Which of 15 crystals that contain scandium has a bulk modulus of 176.0 GPa, within a tolerance of 6.0 GPa? To answer this, the bulk modulus of individual candidates is calculated in turn with PET-OMAD-S in UPET. The following table lists the mean nearest-neighbour distance of the candidates, taken from earlier calculations.

| candidate | structure | mean nearest-neighbour distance (Å) |
|---|---|---|
| Sc2BiSbS4 | C2 | 2.569 |
| Sc4InN5 | I4/mmm | 2.215 |
| NaScS2 | R-3m | 2.641 |
| ScVSiGe | Pmc2_1 | 2.506 |
| ScAlO3 | R3c | 1.913 |
| Sc4AlN5 | R-3m | 2.185 |
| YSc2In2N5 | Cmcm | 2.263 |
| Sc2Al3InN6 | Cm | 2.093 |
| Sc3TlB | Pm-3m | 2.505 |
| LuScPt2Bi2 | R3m | 2.793 |
| MgSc2S4 | spinel | 2.473 |
| ScTaC2 | Imma | 2.222 |
| ScPt3 | Cu3Au type | 2.793 |
| Sc2AlN3 | C2/m | 2.117 |
| Sc2AlGaSe6 | R3 | 2.576 |

As earlier results for crystals that contain scandium show, those with a larger mean nearest-neighbour distance mostly have a lower bulk modulus, and this relationship informs the order in which candidates are examined.

1. The search begins with NaScS2, for which the calculation gives 53.3 GPa.
2. Since the result falls short of the target, the next candidate is chosen with a smaller mean nearest-neighbour distance. This is Sc2AlN3, with a mean nearest-neighbour distance of 2.117 Å, and its calculation yields 210.9 GPa.
3. Drawing a straight line through the two most recent results, the target corresponds to a mean nearest-neighbour distance of roughly 2.233 Å. Among the candidates left, ScTaC2, with 2.222 Å, lies closest, and its calculation gives 233.6 GPa.
4. Against the expected tendency, ScTaC2 takes the value further from the target. Evidently, the mean nearest-neighbour distance does not determine the outcome on its own. To lower the result, a candidate with a larger mean nearest-neighbour distance is selected, namely MgSc2S4 (2.473 Å). It yields 71.0 GPa.
5. Linear estimation from the two latest results indicates a mean nearest-neighbour distance of about 2.311 Å. Of those remaining, YSc2In2N5 (2.263 Å) is the nearest, and it gives 177.6 GPa.

With this result, the crystal sought has been found, the target of 176.0 GPa having been met after five runs.